## Finding the biaxial strain in the (001) plane that gives Al2GaIn2Sb5 (Cm) a target mean nearest-neighbour distance

Here we search for the biaxial strain in the (001) plane that brings the mean nearest-neighbour distance of Al2GaIn2Sb5 (Cm) to 2.651 Å within 0.003 Å, using rSCAN in VASP. We can only run the calculation at the following settings: -4.5, -3, -1.5 and 0 %.

Our first calculation is at 0 %. It gives 2.702 Å.

So far the result is too high. We know that stretching a crystal usually moves its atoms apart, and this tells us which side to move to. The next setting is -3 %, and it gives 2.668 Å.

A linear estimate from the last two runs puts the target near -4.5 %. We run at -4.5 %, the closest available setting, and get 2.649 Å.

Since this lies within the tolerance, we stop here.